### Search over strain along [100] under uniaxial stress for a given uniaxial stress of CuInS2 (P-4m2)

For CuInS2 (P-4m2), the uniaxial stress depends on the strain along [100] under uniaxial stress. Runs with r2SCAN in the unnamed code find the strain along [100] under uniaxial stress that gives -0.742 GPa, within 0.200 GPa. Calculations can be done at -2, -1, +1 and +2 % and at no other setting.

The search starts at -2 %. The result is -1.685 GPa.

The value so far is too low. Since more stretching needs more tensile stress, the next setting is -1 %. It gives -0.834 GPa. This is close enough. The search stops.